# Controlling the minimum optical phonon frequency of MgO2 (Pa-3) by biaxial strain in the (001) plane

For MgO2 (Pa-3), we seek the biaxial strain in the (001) plane at which the minimum optical phonon frequency comes to 224.91 cm⁻¹ within 0.90 cm⁻¹, using r2SCAN calculations in the unnamed code. Calculations are available only at -4.5, -3, -1.5 and 0 %, so the answer must be chosen from these settings.

The search begins at -4.5 % with a value of 207.73 cm⁻¹. The value from the first run, made at a limiting setting, falls below the target. The search therefore continues on the only side left, where -1.5 % gives 222.84 cm⁻¹. Still short of the target, the search continues in the same direction at 0 %, which yields 227.28 cm⁻¹. With 224.91 cm⁻¹ lying between the results for the adjacent settings -1.5 % and 0 %, and neither result within the tolerance, no setting qualifies. The result for -1.5 %, 222.84 cm⁻¹, is the closest. Linear interpolation suggests about -0.8 % as the setting that would reach the target.